### Pressure and the volume per atom of KLuS2 (R-3m)

This part of the data set records a search for the pressure that brings the volume per atom of KLuS2 (R-3m) to 24.6 Å³, to within 0.1 Å³, using calculations with PBE in VASP 6.6.1. Calculations in this data set can be run only at 0, 0.5, 1 and 2 GPa, and no intermediate settings are available.

The search begins at 0 GPa, where the result is 25.2 Å³. The value so far was too high, and since pressure lowers the volume per atom, the search moved to 0.5 GPa, which gave 24.9 Å³.

According to a linear estimate based on the last two runs, the target is reached at about 1.00 GPa. The nearest available setting is 1 GPa, where the result is 24.6 Å³. With this the search was complete, since the result is within the tolerance.